The target is a band gap of 3.728 eV, within 0.200 eV. The candidates are 10 crystals of three elements. They are calculated one after the other with HSE06+D3(BJ)-ATM in the unnamed plane-wave code. The crystal structures were relaxed beforehand with PBEsol.

The following table gives the mean atomic mass, known in advance, for all candidates:

| candidate | structure | mean atomic mass (u) |
|---|---|---|
| LaScO3 | Pnma | 46 |
| CuScO2 | R-3m | 35 |
| GaIn3P4 | R3m | 67 |
| In2AuSb3 | Imm2 | 132 |
| MgSnN2 | P3m1 | 43 |
| TaGaN2 | P3m1 | 70 |
| TaInN2 | P3m1 | 81 |
| Mg4As2S | P-6m2 | 40 |
| Ti2SnO6 | C2 | 34 |
| AlIn5N6 | P3m1 | 57 |

The choice is guided by earlier results. For crystals of three elements, a higher mean atomic mass mostly means a smaller band gap.

For the first candidate, GaIn3P4, the band gap is 1.372 eV. Below target. We move to a lower mean atomic mass and calculate CuScO2, at 35 u. This gives 3.592 eV. Its result meets the target of 3.728 eV. This crystal is the answer.